The search concerns 9 crystals of space group Cm, of which one with a band gap of 1.17 eV (within 0.03 eV) is wanted. Each band gap is calculated separately with HSE03 in VASP. The geometries were taken from an earlier relaxation with PBE.

The table below gives the mean atomic mass, which is known beforehand for each candidate.

```
candidate   mean atomic mass (u)
Ga4As3P                     66.8
Cd5Hg3Te8                  136.5
Al2In3As4P                  72.9
Al4As3P                     45.5
Ga5InAs6                    76.1
In4As3P                     89.4
InP2N3                      36.5
GaInAsP                     72.6
Cd8Te3Se5                  104.8
```

The choice is guided by earlier results for crystals of space group Cm, in which those with a higher mean atomic mass mostly have a smaller band gap.

For Cd5Hg3Te8, taken first, the band gap is found to be 0.51 eV.

As the value is too low, Cd8Te3Se5 is calculated next, its mean atomic mass being lower at 104.8 u. The result is 1.09 eV.

From a linear estimate through the last two results, the target corresponds to a mean atomic mass of about 100.4 u. The closest remaining candidate is In4As3P, with 89.4 u, which yields 0.22 eV.

Against the rule of thumb, the result for In4As3P lies further from the target, so other factors besides the mean atomic mass must play a role. The search continues. As the value is too low, InP2N3 is calculated next, its mean atomic mass being lower at 36.5 u. The result is 1.18 eV.

The target is met by this crystal, so no further candidates are examined.